Which of 13 crystals that contain sodium reaches an effective electron mass of 0.849 mₑ, to within 0.040 mₑ? Candidates are calculated in turn with r2SCAN in VASP. Earlier calculations provide the band gap of all candidates, as summarized below.

```
candidate           band gap (eV)
CsRb6Na5O12 (Pmm2)            1.8
NaBiTe2 (I4_1/amd)            0.6
Na6AgAuO2 (Fm-3m)             1.0
NaLi2P (Heusler)              2.0
K5NaTe3 (P-62m)               1.6
CsNaBeF4 (P6_3)               7.1
K3NaSe2O6 (P-3)               4.8
Na3SbS4 (I-43m)               2.4
NaLiTaNbSe6 (Cm)              1.1
Na3AsSe4 (I-43m)              0.9
NaInTe2 (I4/mcm)              1.0
NaAlSi2O6 (C2/c)              6.4
Na2Bi2SO3 (Imm2)              1.9
```

The choice is guided by earlier results for crystals that contain sodium: in these, a larger band gap mostly comes with a larger effective electron mass. The search opens with Na6AgAuO2, at 0.241 mₑ. With the result below the target, the search moves to a larger band gap and takes Na3SbS4 (2.4 eV), which gives 0.858 mₑ. This crystal meets the target of 0.849 mₑ, so the search ends after two runs.